Which biaxial strain in the (001) plane gives Zn5HgSe6 (Pm) the wanted mean nearest-neighbour distance

Goal: a mean nearest-neighbour distance of 2.438 Å for Zn5HgSe6 (Pm), within 0.001 Å, by choice of biaxial strain in the (001) plane. The runs are done with LDA in CP2K. Only the settings -1, 0, +1 and +2 % are available for runs.

At 0 %, the first calculation yields 2.432 Å.

The value so far is too low. Since stretching a crystal usually moves its atoms apart, the next run uses +2 %. It gives 2.443 Å.

A straight line through the last two runs reaches the target at about +1.1 %. The nearest available setting is +1 %, which gives 2.438 Å.

The deviation from the target of 2.438 Å is within the tolerance, so no further runs are needed.

The following table summarizes every run in the order in which it was performed.

```
strain (%),mean nearest-neighbour distance (Å)
0,2.432
2,2.443
1,2.438
```